Goal: find the pressure at which the longitudinal speed of sound of BP (wurtzite) reaches 11.709 km/s, within 0.020 km/s. Calculations with PBEsol in Quantum ESPRESSO are used to answer this. Only 0, 2, 4 and 8 GPa are available as settings for the runs.

First run at 0 GPa: 11.367 km/s.

With the starting run at the edge of the range and its value too low, all remaining candidates lie on one side. Result for 4 GPa: 11.544 km/s.

A straight line through the last two runs reaches the target near 7.7 GPa. The nearest available setting is 8 GPa, which gives 11.704 km/s.

That is within tolerance, so the search stops here.

The table below collects every run so far, in order of execution.

```
pressure (GPa),longitudinal speed of sound (km/s)
0,11.367
4,11.544
8,11.704
```